## Search among crystals that contain magnesium for a given band gap

The target was a band gap of 4.87 eV, within 0.10 eV, among 12 crystals that contain magnesium. Each candidate was calculated separately with PBEsol+D3 in GPAW 26.7.0. The table below gave the known mean atomic mass of each candidate.

```json
[
  {"candidate": "MgSnAs2 (P3m1)", "mean atomic mass (u)": 73.21},
  {"candidate": "MgGeAs2 (P3m1)", "mean atomic mass (u)": 61.69},
  {"candidate": "MgAlGaSe4 (I-4)", "mean atomic mass (u)": 62.41},
  {"candidate": "MgSe (rock salt)", "mean atomic mass (u)": 51.64},
  {"candidate": "Li4Mg4BiAs3 (P-43m)", "mean atomic mass (u)": 46.56},
  {"candidate": "MgSiAs2 (P3m1)", "mean atomic mass (u)": 50.56},
  {"candidate": "Mg3ZnSe2S2 (Cmm2)", "mean atomic mass (u)": 45.04},
  {"candidate": "Mg2AsI (R3m)", "mean atomic mass (u)": 62.61},
  {"candidate": "MgO (rock salt)", "mean atomic mass (u)": 20.15},
  {"candidate": "Mg3ZnS4 (P-43m)", "mean atomic mass (u)": 33.32},
  {"candidate": "Li2Mg2BiAs (P-4m2)", "mean atomic mass (u)": 57.73},
  {"candidate": "MgCdS2 (P-4m2)", "mean atomic mass (u)": 50.21}
]
```

Among crystals that contain magnesium, a higher mean atomic mass had mostly gone with a smaller band gap in earlier results, and the candidates were chosen accordingly.

MgSe was calculated first and gave 1.81 eV.

The result fell short of the target, and MgO, whose mean atomic mass was 20.15 u, was chosen for its lower mean atomic mass. It gave 4.81 eV.

This crystal was the one sought, and no further candidates were examined.